Finding a target band gap among crystals that contain gallium

Question: which of 10 crystals that contain gallium has a band gap of 2.5 eV, within 0.1 eV? Method: LAK in VASP 6.6.1, one candidate per run. Structures were relaxed beforehand with PBEsol.

The table below gives the known mean atomic mass of every candidate.

| candidate | mean atomic mass (u) |
|---|---|
| Al3Ga2Sb2As3 (R3m) | 69 |
| GaAlAs2 (P-4m2) | 62 |
| Y2AlGa2N5 (Cm) | 41 |
| GaSbPN (P3m1) | 59 |
| GaAlN2 (Cm) | 31 |
| Al2GaInP4 (Pm) | 45 |
| GaAlN2 (R-3m) | 31 |
| AlGaCO (P3m1) | 31 |
| Al3GaSb4 (Pmm2) | 80 |
| GaN (wurtzite) | 42 |

Among crystals that contain gallium, those with a higher mean atomic mass mostly have a smaller band gap. The search uses this as a guide. GaAlAs2 is calculated first. It gives 2.0 eV. Below the target. The search turns to GaSbPN, whose mean atomic mass is 59 u, a lower value. Its result is 0.0 eV. The result for GaSbPN moved away from the target, against the rule of thumb. The mean atomic mass is not all that counts. A lower mean atomic mass should raise the result, so GaAlN2 (Cm) (31 u) follows and gives 3.9 eV. A linear estimate from the last two results gives a mean atomic mass of about 41 u. The closest remaining candidate is Y2AlGa2N5, at 41 u. The result is 2.5 eV. This crystal is the match. The search took four runs.